Tuning the lattice parameter c of Ti2TaCu3 (P3m1) by varying the pressure

The task is to find the pressure that gives Ti2TaCu3 (P3m1) a lattice parameter c of 13.152 Å within 0.010 Å. Each run is a PBEsol calculation in GPAW. Only 0, 5, 10 and 15 GPa are available as settings for the runs.

The first run, at 0 GPa, gives 13.314 Å.

So far the value is too high. The next setting follows from the fact that pressure usually shortens the lattice parameters, which points to 10 GPa. Its result is 13.145 Å. With this result inside the tolerance, the search is complete after two runs.